**Screening of bismuth-doped crystals for a chosen change in volume per atom**

To find which of 11 bismuth-doped crystals has a change in volume per atom of 5.9 % within 0.1 %, I calculated the candidates one by one using VASP at the r2SCAN+rVV10 level. The distance to the site's neighbours of each candidate is known from earlier calculations and is listed in the following table.

| candidate | crystal structure | defect | mean distance to neighbours (Å) |
|---|---|---|---|
| NbMoTe2Se2 | P-6m2 | Bi-doped, cell of 24 atoms | 2.9012 |
| IrTe2 | CdI2 type | Bi-doped, cell of 27 atoms | 2.9963 |
| Mo4Te5Se3 | Pm | Bi-doped, cell of 24 atoms | 2.8712 |
| Hf2TiS6 | C2/m | Bi-doped, cell of 36 atoms | 2.7367 |
| HfPtSnSe6 | P3m1 | Bi-doped, cell of 36 atoms | 2.8241 |
| Sb2Te3 | R-3m | Bi-doped, cell of 35 atoms | 3.1451 |
| RuSb2 | Pnnm | Bi-doped, cell of 24 atoms | 2.9205 |
| TaWMo2Se8 | P-6m2 | Bi-doped, cell of 36 atoms | 2.8264 |
| Ge2Sn2Te3Se | Pm | Bi-doped, cell of 32 atoms | 3.2919 |
| Mo2Te3S | P3m1 | Bi-doped, cell of 24 atoms | 2.8773 |
| TaW2MoS8 | Pmm2 | Bi-doped, cell of 24 atoms | 2.6470 |

In earlier results for bismuth-doped crystals, those with a larger distance to the site's neighbours mostly had a smaller change in volume per atom. I relied on this when choosing the next candidate.

A first calculation for Bi-doped TaWMo2Se8 gave 3.3 %.

To bring the value up, I chose Bi-doped TaW2MoS8, whose distance to the site's neighbours is smaller at 2.6470 Å. Its result was 5.9 %.

Its value matches the target of 5.9 % within the tolerance, so this is the crystal I was looking for.